**Search for the pressure that gives SiBr4 (P2_1/c) the wanted lattice parameter a**

Using VASP with r2SCAN+D3(BJ), a series of runs for SiBr4 (P2_1/c) was made to locate the pressure that gives a lattice parameter a of 9.874 Å to within 0.020 Å. Only the settings 0, 0.5, 1 and 1.5 GPa were accessible in the calculations.

At 0 GPa, the initial value is 10.060 Å.
So far the result is too high, and pressure usually shortens the lattice parameters. The search therefore moves to 0.5 GPa, where the value is 9.866 Å.
With this value inside the tolerance, the search is complete.